Question: at which biaxial strain in the (0001) plane does the mean nearest-neighbour distance of Ga2TeSe (R3m) reach 2.4866 Å, within 0.0007 Å? Calculations with r2SCAN+D3(BJ) in GPAW answer it. Runs are available only at -2.25, -1.5, -0.75 and 0 %.

The search starts at 0 %. The result is 2.4958 Å. The value is too high, and stretching a crystal usually moves its atoms apart. So -0.75 % comes next. It gives 2.4910 Å. By a straight line through the last two results, the target lies near -1.44 %. So the next run is at -1.5 %. It gives 2.4863 Å. That is close enough to 2.4866 Å. Search done after three runs.